Screening crystals of space group Cm by Debye temperature

The question is which of these 12 crystals of space group Cm has a Debye temperature of 280.1 K, within 9.0 K. The Debye temperature is calculated with MACE-MPA-0 in MACE, one candidate at a time.

The volume per atom of each candidate is already known from earlier calculations:

\begin{tabular}{lr}
\hline
candidate & volume per atom (Å³) \\
\hline
YGa5N6 & 12.56 \\
Y3Sc2AlN6 & 12.85 \\
AlGa4SbAs4 & 24.72 \\
ZrSi3Ge2C2 & 15.02 \\
Si11Ge & 20.78 \\
Y2ScNbO7 & 16.36 \\
Al4B2O & 14.69 \\
WMoSbAsP2 & 17.05 \\
Lu2TaAsO8 & 12.12 \\
Al4In2As5P & 24.81 \\
Si6Ge2SnC3 & 16.41 \\
YAl3P3N & 19.82 \\
\hline
\end{tabular}

For crystals of space group Cm, earlier results link a larger volume per atom to a lower Debye temperature in most cases. This is used to pick the next candidate.

1. For ZrSi3Ge2C2, the first candidate, the result is 384.9 K.
2. The result is above the target, so I moved to a crystal with a larger volume per atom, namely YAl3P3N at 19.82 Å³. It gives 358.4 K.
3. Too high. The next candidate is AlGa4SbAs4, whose volume per atom is larger at 24.72 Å³, and it gives 283.4 K.

That is within the tolerance, so this crystal is the one being looked for.